Calculations with r2SCAN+rVV10 in the unnamed code serve to locate the biaxial strain in the (0001) plane at which Sc2Ge2Te5 (P-3m1) reaches a volume per atom of 27.8 Å³, within 0.1 Å³. Only the settings -3, -2, -1 and 0 % were available for the runs.

The first run, at 0 %, gives 28.5 Å³. The value so far is too high. Since stretching a crystal usually gives it more volume, the next setting is -1 %, which gives 28.1 Å³. The last two runs, joined by a straight line, point to about -1.8 %. The run is made at -2 %, the nearest available setting, with a result of 27.8 Å³. That result lies close enough to 27.8 Å³, so no further run is needed.